Searching crystals of space group R-3m that contain nitrogen for a target band gap

Among 8 crystals of space group R-3m that contain nitrogen, we look for one with a band gap of 1.42 eV, to within 0.10 eV. Candidates are calculated one after another with G0W0@HSE06 in VASP 6.6.1. All calculations start from structures that had been relaxed with r2SCAN.

The following table gives the known mean atomic mass for every candidate.

| candidate | mean atomic mass (u) |
|---|---|
| GaInN2 | 53.1 |
| CaZrN2 | 39.8 |
| ScGaN2 | 35.7 |
| CdCN2 | 38.1 |
| GaAlN2 | 31.2 |
| SrZrN2 | 51.7 |
| ZrPbN2 | 81.6 |
| YGaN2 | 46.7 |

Among crystals of space group R-3m that contain nitrogen, a higher mean atomic mass mostly goes with a smaller band gap, as earlier results show. The search uses this to pick candidates.

The first candidate is SrZrN2, with a band gap of 1.09 eV.

The value falls short of the target. A crystal with a lower mean atomic mass is next, CaZrN2 with 39.8 u, and it gives 1.46 eV.

Its value matches the target of 1.42 eV within the tolerance, so this is the crystal we were looking for.